Which of 13 crystals that contain oxygen has a band gap of 2.57 eV, within 0.20 eV? Candidates are calculated one at a time, using PBEsol in VASP 6.6.1. The formation energy of every candidate is known from earlier calculations. It is listed below.

| candidate | structure | formation energy (eV/atom) |
|---|---|---|
| Mn3InO6 | R3 | -1.62 |
| HfSiN2O | Cc | -1.95 |
| Zn4Te3O | Cm | -0.48 |
| HfPbO3 | Amm2 | -2.66 |
| SiO2 | I-42d | -2.89 |
| La2TiBiO6 | P4/mmm | -2.41 |
| Mn2AlAgO4 | I-42m | -1.57 |
| LiZr2BiO6 | C2/m | -2.57 |
| CoWPb2O6 | Fm-3m | -1.52 |
| ScAgPt3O8 | R3m | -1.08 |
| PdPbO2 | Imma | -0.88 |
| MnZn2O3 | Imm2 | -1.42 |
| TaBi2PO8 | P2/c | -2.08 |

The choice is guided by earlier results for crystals that contain oxygen. There, a higher formation energy usually means a smaller band gap. The opening candidate, MnZn2O3, yields 0.00 eV. The result is too low. Next is La2TiBiO6, with a lower formation energy (-2.41 eV/atom). It gives 0.00 eV. That is too low. The next candidate has a lower formation energy: HfPbO3, at -2.66 eV/atom. It gives 2.59 eV. This is the crystal sought. The search ends after three runs.